# Determination of the biaxial strain in the (001) plane at which V2Al5 (P4/mbm) attains a target mean nearest-neighbour distance

Target: a mean nearest-neighbour distance of 2.6416 Å (tolerance 0.0007 Å) for V2Al5 (P4/mbm), adjusted through the biaxial strain in the (001) plane. Method: PET-MAD-S 1.6, UPET 0.3.1. Within this data set, the setting takes the values -0.5, 0, +0.5 and +1 % only.

The first run, at 0 %, gives 2.6396 Å. The value is too low. To determine the direction of change, a second run at -0.5 % was made, which gives 2.6430 Å. The target of 2.6416 Å lies between the results for the neighbouring settings -0.5 % and 0 %, but neither is within the tolerance. The closest is -0.5 %, with 2.6430 Å. Linear interpolation between the two results reaches the target at about -0.29 %.